# Determination of the pressure at which Ga2Au (antifluorite) reaches a specified density

The aim is to determine the pressure for which Ga2Au (antifluorite) attains a density of 9.9 g/cm³, within a tolerance of 0.1 g/cm³. The calculations are carried out in MACE 0.3.16 with MACE-MPA-0. Calculations are available only at the following settings: 0, 2.5, 5 and 10 GPa.

A first calculation at 0 GPa returns 9.4 g/cm³. So far the result is too low. It is known that pressure raises the density. The search therefore moves to 5 GPa, which yields 9.9 g/cm³. This is close enough to the target of 9.9 g/cm³ to satisfy the tolerance. The search therefore ends, having required two runs.